# Screening crystals of space group P3m1 for a target band gap

The question is which of 8 crystals of space group P3m1 has a band gap of 2.6 eV, within 0.1 eV. The band gap is calculated one candidate at a time with r2SCAN+SOC in VASP. The geometries used here come from an earlier relaxation with PBEsol. The known mean atomic mass of each candidate is given in the following table.

\begin{tabular}{lr}
\hline
candidate & mean atomic mass (u) \\
\hline
GdLuO3 & 76.0 \\
SiGe5 & 65.2 \\
GeSn & 95.7 \\
ScInN2 & 46.9 \\
ScAl2N3 & 23.5 \\
ScGaN2 & 35.7 \\
ScAlN2 & 25.0 \\
PtTeSe & 133.9 \\
\hline
\end{tabular}

Earlier results for crystals of space group P3m1 show that those with a higher mean atomic mass mostly have a smaller band gap. This trend guides the choice of candidates.

Candidate one is GeSn. Its calculated band gap is 0.0 eV.

The target is higher than this result. A candidate with a lower mean atomic mass is therefore chosen. ScGaN2, at 35.7 u, gives 2.6 eV.

This crystal fulfils the target of 2.6 eV. The search is complete.